The aim is to identify, among 11 crystals that contain indium, one with a mean nearest-neighbour distance of 2.17 Å within 0.03 Å. The candidates are calculated one after the other with PBEsol in the unnamed plane-wave code. Values of the mean atomic mass, known beforehand for every candidate, are collected in the following table.

```
candidate	structure	mean atomic mass (u)
Al3InC2O2	P3m1	31
InBP2	R3m	47
In3BN4	P-43m	51
Al2GaIn3N6	Cm	46
AlGa2In3As3N3	P3m1	65
In5Sb3As2	Imm2	109
InCuAg	half-Heusler	95
Sr2MnInO5F	Pmmm	44
Sc2Al2Ga2InN7	Imm2	35
In4Ag4Se7S	R3m	92
Li2InBS4	I-4	33
```

In earlier results for crystals that contain indium, the mean nearest-neighbour distance mostly rises with the mean atomic mass, a higher mean atomic mass going with a larger mean nearest-neighbour distance. This trend guides the selection.

The calculation is first performed for In4Ag4Se7S, yielding a mean nearest-neighbour distance of 2.74 Å.

A crystal with a lower mean atomic mass is needed because the last value is too high. The choice falls on Sr2MnInO5F (mean atomic mass 44 u), which gives 2.08 Å.

From a straight line through the two most recent results, a mean atomic mass of about 51 u is expected to meet the target. The next candidate is In3BN4, whose mean atomic mass of 51 u comes closest, and the result is 1.83 Å.

The result for In3BN4 moved away from the target, contrary to the rule of thumb, so the mean atomic mass evidently does not account for everything. The search is continued. A crystal with a higher mean atomic mass is needed because the last value is too low. The choice falls on AlGa2In3As3N3 (mean atomic mass 65 u), which gives 2.16 Å.

Since this value lies within the tolerance, the crystal is identified as the one that was sought, four runs having been made in all.